The question here is at which thickness of a film with (001) faces the density of states near the Fermi level of NiS (rock salt) reaches 0.798 states/eV per atom, within 0.009 states/eV per atom. We answer it with PBEsol calculations in VASP 6.6.1. The set of settings that can be run is fixed to 4.7, 9.3, 14 and 18.6 Å.

Running at 18.6 Å first, we obtain 0.770 states/eV per atom. With the first run at the end of the range already too low, every remaining candidate lies on one side. The workflow picks 9.3 Å and obtains 0.882 states/eV per atom. With the target bracketed by 9.3 Å and 18.6 Å, we pick 14 Å from the range between them and obtain 0.792 states/eV per atom. That is close enough to 0.798 states/eV per atom, and the search ends after three runs.